We have 15 films that contain oxygen. We want one with an ionisation energy of 5.0 eV, give or take 0.1 eV. Each candidate is calculated separately with vdW-DF-C09 in SIESTA 5.4.2. Keep in mind how the structures were prepared. They were relaxed earlier with PBE. Before we start, let us look at what is known. Earlier calculations provide the band gap of each candidate. The table lists them.

```
candidate         crystal structure                    film  band gap (eV)
SiGeO4(001)                    P2/c                   4.7 Å           3.46
CrAuO2(11-20)                  R-3m                   6.1 Å           0.21
CdSn2O3(100)                   C2/m                   4.6 Å           0.97
BaSrHf2O6(100)                I-42m                  11.7 Å           3.67
NaLuO2(001)                I4_1/amd                   5.0 Å           3.11
TaNO(001)                    P2_1/c                   5.2 Å           1.71
Mg3Si3Se2O7(001)                  –  7 Å, Se at the surface           0.96
HfO2(001)                    rutile                  19.4 Å           3.62
BaFe2P2O8(100)                  P-1                   8.1 Å           0.31
LaTaO4(010)                  Cmc2_1                  22.5 Å           3.17
ZrHfO4(100)                   I-4m2                   6.0 Å           3.51
ZrTiO4(001)                    P2/c                   5.2 Å           2.96
TiWO5(100)                   Pmn2_1                   5.7 Å           1.78
ScInO3(100)                    C2/m                   5.8 Å           1.78
Cu2O(111)                     Pn-3m                   7.5 Å           0.58
```

Here is a useful pattern from earlier results. Among films that contain oxygen, the ionisation energy is mostly higher when the band gap is larger. This guides the search. Our first choice is BaFe2P2O8(100). For it we obtain 4.6 eV. This result is too low. So we pick a crystal with a larger band gap. We choose Mg3Si3Se2O7(001), whose band gap is 0.96 eV. It gives 5.0 eV. That is a match. The crystal meets the target of 5.0 eV, and the search ends after two runs.